At what share of Zn replaced by In does BaZn2O3 (Immm) reach a distance to the site's neighbours of 2.1290 Å, within 0.0060 Å? I worked it out with r2SCAN+D3(BJ) calculations in the unnamed plane-wave code. The only settings I can do runs at are 0, 5.56, 10 and 25 %.

At 25 % the first calculation gives 2.1949 Å. With the first run placed at one end of the range of settings and its result too high, all remaining candidates lie on a single side. Among them, 10 % comes next, and it gives 2.1499 Å. Linearly, the last two runs point to about 3.0 %. I used 5.56 %, the nearest available setting, which comes out at 2.1316 Å. That meets the target within the tolerance, after three runs.